**Matching a wanted minimum direct gap across crystals that contain tantalum**

The task: find one of 9 crystals that contain tantalum whose minimum direct gap is 1.20 eV, within 0.07 eV. We calculate candidates one by one with PBE+U in SIESTA.

Earlier work gives us the volume per atom for all candidates. The table collects them.

\begin{tabular}{lrr}
\hline
candidate & structure & volume per atom (Å³) \\
\hline
Ta3VS10 & Amm2 & 28.200 \\
TaNbCu2O6 & R3 & 11.431 \\
K2TaNbO6 & Fm-3m & 13.023 \\
YTaO4 & P-4m2 & 11.666 \\
TaAlO4 & P-4m2 & 10.055 \\
K2TaNbO6 & R3m & 13.177 \\
TaNb2VO10 & Pm & 13.813 \\
Li2TaNbO6 & R3 & 10.925 \\
TaNbO5 & Cmcm & 19.199 \\
\hline
\end{tabular}

For crystals that contain tantalum, earlier results link the two properties: when the volume per atom is larger, the minimum direct gap is mostly smaller. We choose candidates with this in mind.

Candidate one is TaNb2VO10. The calculation gives 2.03 eV.

Above the target. Next comes TaNbO5, with a larger volume per atom of 19.199 Å³. It gives 1.19 eV.

That matches the target of 1.20 eV, and we stop here after two runs.